Calculations with PBEsol in GPAW were performed for one candidate at a time, to identify which of 12 crystals that contain vanadium has a formation energy of -0.7272 eV/atom within 0.1000 eV/atom.

The mean nearest-neighbour distance of each candidate, taken from earlier calculations, is listed below.

```
candidate  structure  mean nearest-neighbour distance (Å)
Ti3V3GaGe         R3                                2.492
TiVSiGe           Cm                                2.594
Hf2TiVO8          Pm                                1.867
TiVCN         P4/mmm                                2.075
Lu2VAsO8       I-4m2                                1.798
TiVGe          P-62m                                2.538
VPt4Ge         P-6m2                                2.553
Zr3VC4         Pm-3m                                2.276
VPt        CsCl type                                2.671
NbVPC          P-6m2                                2.211
VWSi2           Pmmm                                2.509
V6As5P         P-62m                                2.425
```

Earlier results for crystals that contain vanadium show that those with a larger mean nearest-neighbour distance mostly have a higher formation energy. This trend guided the choice of candidates.

The search starts with TiVSiGe, which gives -0.4216 eV/atom. Too high. Moving to a smaller mean nearest-neighbour distance, the next candidate is VWSi2 (2.509 Å), which yields -0.1497 eV/atom. Against the rule of thumb, VWSi2 lies further from the target. Other factors than the mean nearest-neighbour distance evidently matter. The search continues. To lower the result, a candidate with a smaller mean nearest-neighbour distance was selected: Zr3VC4, with 2.276 Å. It gives -0.6884 eV/atom. The result matches the target of -0.7272 eV/atom within the tolerance, so this is the crystal sought.